# Selection of a crystal with a chosen mean nearest-neighbour distance from crystals that contain magnesium

Which of 15 crystals that contain magnesium has a mean nearest-neighbour distance of 3.0019 Å, within 0.0400 Å? The mean nearest-neighbour distance is calculated with revPBE in VASP, one candidate at a time. Listed below is the mean atomic mass, already available, for each candidate.

```
candidate,structure,mean atomic mass (u)
MgZn5S6,P3m1,45
Ca2MgGe2Pb,P-4m2,76
Mg3VO4,Pm-3m,23
Mg4TeS3,Cm,40
Sr3MgNb2O9,P-3m1,41
Mg2PbSe2S,P-3m1,74
Mg2MoN2Cl,P-6m2,35
MgCd3Se4,Amm2,85
MgPb2SeS2,P3m1,97
Mg2MoIN2,P-6m2,50
MgB2,P6/mmm,15
Mg2MoN2F,P-6m2,32
Mg2MoBrN2,P-6m2,42
MgNb2Pb3O9,P-3m1,65
MgSiO3,R3c,20
```

For crystals that contain magnesium, earlier results indicate that the mean nearest-neighbour distance is mostly larger where the mean atomic mass is higher. This serves as a guide.

The first candidate is MgB2. Its mean nearest-neighbour distance comes out as 2.0280 Å.

The value lies below the target. Next comes Ca2MgGe2Pb, which has a higher mean atomic mass, namely 76 u, and gives 3.0661 Å.

A linear estimate places the target at a mean atomic mass of about 72 u. Among those not yet calculated, Mg2PbSe2S comes closest with 74 u. It yields 2.8062 Å.

The search ends without a match. From the results so far and the rule guiding the search, the wanted crystal should have a mean atomic mass between 74 u and 76 u. None of the untried candidates falls in that interval. The closest result was that of Ca2MgGe2Pb, at 3.0661 Å.